## Searching crystals with the spinel structure that contain oxygen for a target maximum atomic spin moment

Search over 12 crystals with the spinel structure that contain oxygen. Target maximum atomic spin moment: 1.6 μB within 0.1 μB. Each candidate is a separate PBE+U calculation in VASP 6.6.1. Earlier calculations give the volume per atom for every candidate. These values are listed here.

```
candidate  volume per atom (Å³)
Cr2AuO4                    12.0
Cr2AgO4                    11.9
Ti2CoO4                    11.1
AlNi2O4                     9.9
Ti2MnO4                    11.6
Mn2AgO4                    12.2
BeCo2O4                     8.2
Cr2CoO4                    10.8
Fe2CoO4                    11.0
MnSn2O4                    14.9
GaNi2O4                    10.3
Mn2InO4                    12.7
```

For crystals with the spinel structure that contain oxygen, earlier results link volume per atom and maximum atomic spin moment. A larger volume per atom mostly means a larger maximum atomic spin moment. The next candidate is chosen on that basis. First: Mn2InO4. Result: 4.4 μB. Too high. So the next pick has a smaller volume per atom. AlNi2O4, with 9.9 Å³, gives 1.6 μB. This crystal fits. The search is complete after two runs.